The aim is to identify, among 11 crystals of space group R3m, a crystal whose effective electron mass is 0.64 mₑ within 0.02 mₑ. Candidates are calculated sequentially with LAK, using VASP 6.6.1. Values of minimum direct gap for the candidates, as obtained in earlier calculations, are collected below.

| candidate | minimum direct gap (eV) |
|---|---|
| HfZnP2 | 1.98 |
| LuScO3 | 3.90 |
| NaGeNO | 0.89 |
| YSc2In2N5 | 2.29 |
| YSc2Al2N5 | 1.92 |
| SiSnC2 | 2.83 |
| YSc2Ga2N5 | 2.03 |
| CuSiAsS | 0.67 |
| Zn2TeSe | 1.17 |
| HfSnO3 | 3.30 |
| HfGeO3 | 4.13 |

Within crystals of space group R3m, earlier results associate a larger minimum direct gap mostly with a larger effective electron mass, which guides the choice. NaGeNO is calculated first. Its effective electron mass is 0.35 mₑ. This is below the target, so a crystal with a larger minimum direct gap is taken next: YSc2In2N5, with a minimum direct gap of 2.29 eV. It gives 0.61 mₑ. Joining the two latest results by a straight line gives a minimum direct gap of roughly 2.45 eV for the target. Among those left, SiSnC2, with 2.83 eV, lies nearest. Its result is 0.32 mₑ. For SiSnC2, the result departs from the target instead of approaching it. This indicates that the minimum direct gap does not account for everything. The search continues nonetheless. As the result lies below the target, HfGeO3 is chosen next for its larger minimum direct gap of 4.13 eV. It yields 0.63 mₑ. This meets the target within the tolerance, and the crystal sought is thus identified.